At what biaxial strain in the (001) plane is the mean nearest-neighbour distance of Ba2ZrSnO6 (P4/mmm) equal to 2.2419 Å, within 0.0020 Å? We answer with LDA runs in SIESTA 5.4.2. The search is restricted to -2.4, -1.2, 0, +1.2 and +2.4 %, since no other settings can be run.

Run 1, at 0 %, gives 2.2278 Å. The value is too low. We know that stretching a crystal usually moves its atoms apart, so +2.4 % is the setting to try, and it yields 2.2421 Å. This matches 2.2419 Å within the tolerance, which ends the search.